Among 11 crystals that contain tin, a crystal with a Fermi velocity of 2.5 ×10⁵ m/s, within 0.3 ×10⁵ m/s, is sought. Each candidate is calculated in turn with LDA using VASP 6.6.1. Earlier calculations give the following values of mean nearest-neighbour distance for the candidates.

| candidate | structure | mean nearest-neighbour distance (Å) |
|---|---|---|
| SnS | P4_2/mmc | 2.648 |
| SnTe2 | CdI2 type | 3.015 |
| SnPbAs2 | P-6m2 | 2.790 |
| SiSnSb2 | R3m | 2.645 |
| Ag3Sn | Fm-3m | 2.844 |
| AlAu2Sn | P-6m2 | 2.694 |
| CoAuSn2 | P-3m1 | 2.584 |
| Ni2CuSn | Heusler | 2.530 |
| SiGe2Sn | P2 | 2.609 |
| Co2CuSn | Heusler | 2.511 |
| CuRh2Sn | Heusler | 2.634 |

The choice of candidates follows a trend seen in earlier results for crystals that contain tin, where a larger mean nearest-neighbour distance mostly goes with a higher Fermi velocity.

The first candidate is SnS, with a calculated Fermi velocity of 4.9 ×10⁵ m/s. Since the value exceeds the target, a crystal with a smaller mean nearest-neighbour distance is chosen next. This is Co2CuSn, at 2.511 Å, which gives 2.6 ×10⁵ m/s. This matches the target within the tolerance, so this crystal is the one sought.